Using PBEsol in VASP, the substitution energy of 11 iodine-doped crystals is calculated one candidate at a time until one lies within 0.090 eV of 0.748 eV. Earlier calculations give the change in volume per atom for every candidate, as shown in the following table.

\begin{tabular}{lrrr}
\hline
candidate & crystal structure & defect & change in volume (\%) \\
\hline
ZnGeCS & I2\_12\_12\_1 & I-doped, cell of 32 atoms & 3.0 \\
KCu4S3 & P4/mmm & I-doped, cell of 32 atoms & 3.7 \\
AlH6ClO4 & C2/c & I-doped, cell of 48 atoms & 4.7 \\
MgHgTeSe & R3m & I-doped, cell of 32 atoms & 1.4 \\
SbAs3Te5Se & P1 & I-doped, cell of 30 atoms & 0.7 \\
Na3AsSe3 & P2\_13 & I-doped, cell of 28 atoms & 2.4 \\
Li2Mg3As2Se & P4/mmm & I-doped, cell of 32 atoms & 1.9 \\
Pb2TeS & P4/mmm & I-doped, cell of 32 atoms & 0.5 \\
ZnCdSeS & P3m1 & I-doped, cell of 36 atoms & 3.8 \\
Be3CdSe3S & R3m & I-doped, cell of 32 atoms & 3.0 \\
GeSnTeSe & R3m & I-doped, cell of 28 atoms & 0.7 \\
\hline
\end{tabular}

For iodine-doped crystals, earlier results indicate that the substitution energy is mostly higher where the change in volume per atom is larger. The choice of candidates follows this.

For the first candidate, I-doped MgHgTeSe, the substitution energy comes out as -0.069 eV. The value is too low, so we turn to I-doped ZnGeCS, whose change in volume per atom is larger at 3.0 %. Its result is 2.157 eV. A linear estimate from the last two results places the target near a change in volume per atom of 2.0 %. The closest remaining candidate is I-doped Li2Mg3As2Se, at 1.9 %, with 1.033 eV. For the target of 0.748 eV, the computed values and the search rule place the required change in volume per atom between 1.4 % and 1.9 %. No remaining candidate has change in volume per atom in this range, so the search was stopped after three runs. The nearest value obtained was 1.033 eV, for I-doped Li2Mg3As2Se.